The question is which strain along [001] under uniaxial stress brings the birefringence of CuPN2 (I-42d) to -0.0415, with a tolerance of 0.0020. It is answered with r2SCAN calculations in the unnamed plane-wave code. Only the following settings can be computed: -3.6, -2.4, -1.2 and 0 %.

The initial run is at 0 %. It gives -0.0297. The first run used the setting at one end of the range. Its value was too high. Only settings on one side are left, so -2.4 % is next. It gives -0.0462. The last two runs define a straight line that meets the target at about -1.7 %. Running at the nearest available setting, -1.2 %, gives -0.0381. Between -2.4 % and -1.2 % no further setting is available, and the target of -0.0415 falls between their results. Neither is close enough. -1.2 % comes nearest with -0.0381. A linear estimate puts the target at roughly -1.7 %.